The question is this. At which thickness of a film with (110) faces does the electron affinity of GaAs (zinc blende) reach 4.02 eV, within 0.02 eV? We answer it with calculations using MS2 in GPAW 26.7.0. A different method, PBE, was used to relax the structures first. Runs can only be made at 4.1, 8.2, 12.2 and 16.3 Å.

Our first run is at 4.1 Å. It yields 3.73 eV.

The opening run, at one extreme of the settings, fell short of the target. Because of this, only settings on one side are left. We try 12.2 Å next and obtain 4.02 eV. That value is near enough to the target, so we stop after two runs.